**Search for a target maximum zone-centre phonon frequency without LO shift among crystals of three elements**

I was looking for one among 11 crystals of three elements with a maximum zone-centre phonon frequency without LO shift of 670.26 cm⁻¹, to within 30.00 cm⁻¹. Each candidate was calculated in turn in the unnamed plane-wave code using PBEsol.

Values of volume per atom for all candidates were available from earlier calculations, as follows:

```
candidate	structure	volume per atom (Å³)
YCuS2	Pnma	19.46
LaVO4	I4_1/amd	14.93
CsCd4P3	R-3m	25.28
Nb2SiC	R-3m	13.92
Zn2HgS3	I2_12_12_1	18.90
WMoO6	P4/nmm	13.94
In7Sb3As4	R3m	30.91
CsCu3S2	C2/m	18.78
ZrHfO4	P4/mmm	10.76
CoRuSi2	P4/mmm	11.41
Ga2InSb3	Imm2	30.46
```

I relied on a trend seen in earlier results for crystals of three elements: a larger volume per atom mostly came with a lower maximum zone-centre phonon frequency without LO shift.

First I calculated In7Sb3As4. Its maximum zone-centre phonon frequency without LO shift was 208.41 cm⁻¹. That was too low, so I took a crystal with a smaller volume per atom next: YCuS2, with a volume per atom of 19.46 Å³. It gave 374.31 cm⁻¹. The result fell short, so the next pick was CoRuSi2, which has a smaller volume per atom (11.41 Å³). That gave 467.41 cm⁻¹. Too low, so I moved to a smaller volume per atom and tried ZrHfO4, whose volume per atom is 10.76 Å³. The result was 684.32 cm⁻¹. With this crystal inside the tolerance, the search was complete after four runs.